The question for MnCoSb2As2 (Pm) is at which pressure its change in volume per atom reaches −2.98 %, within 0.40 %. We answer it with PET-OMat-S calculations in UPET. The available settings are 4, 8, 12 and 16 GPa, and any answer must come from this list.

A first run at 8 GPa yields −6.08 %.
This is too low. A single run says nothing about which way the value moves, so we tried 16 GPa as well and got −10.63 %.
A straight line through the last two runs reaches the target at about 2.5 GPa. The nearest setting available is 4 GPa, and it gives −3.16 %.
This result is inside the tolerance, so the search is complete.